Candidates from a set of 12 films with (110) faces that contain tellurium are calculated one at a time with PBEsol in VASP, until one shows an electron affinity of 4.609 eV within 0.100 eV.

We collect the band gap of the candidates, taken from earlier calculations, in the following table.

```
candidate          crystal structure                     film  band gap (eV)
Hf3Sn3Te2S10(110)                  –   8 Å, Te at the surface           0.31
Zn3TeSe2(110)                      –  12 Å, Te at the surface           1.37
TiPtSn2Te8(110)                    –  11 Å, Ti at the surface           0.40
ZnCdTeS(110)                       –    9 Å, S at the surface           1.06
SrZnTe2(110)                       –   9 Å, Zn at the surface           0.18
ReMoTe2S2(110)                  Imm2                   10.0 Å           0.17
Na2Te(110)              antifluorite                   10.2 Å           2.12
LiAgTe(110)             half-Heusler                    6.9 Å           0.71
SrPbTe2(110)                       –   9 Å, Pb at the surface           0.79
Pb5TeS4(110)                    I4/m                   13.4 Å           0.79
KNaLi2Te2(110)                  Pmma                    9.3 Å           2.05
PtSnTe4(110)                    Imma                    5.7 Å           0.49
```

In earlier results for films with (110) faces that contain tellurium, the electron affinity is mostly smaller where the band gap is larger. This guides which candidate we examine next.

Starting with KNaLi2Te2(110), we find an electron affinity of 2.224 eV. Since the result is too low, the next candidate has a smaller band gap. For TiPtSn2Te8(110) (0.40 eV), we obtain 4.640 eV. This crystal is the one sought, and the search ends.